This section describes a search for the pressure that brings the lattice parameter a of Al2Cu2Ag2Au3 (P3m1) to 4.3694 Å, within 0.0020 Å. All runs use PBEsol in VASP 6.6.1. Calculations are available only at the following settings: 0, 1.5, 3, 4.5 and 6 GPa.

Starting at 4.5 GPa, the value obtained is 4.3449 Å.

At this stage the result is too low. It is known that pressure usually shortens the lattice parameters. The search therefore moves to 3 GPa, where the calculated value is 4.3569 Å.

The straight line through the two latest results crosses the target at about 1.4 GPa. Accordingly, the next run is made at 1.5 GPa, the closest available setting. It gives 4.3694 Å.

This value agrees with the target of 4.3694 Å within the tolerance, so no further run is required.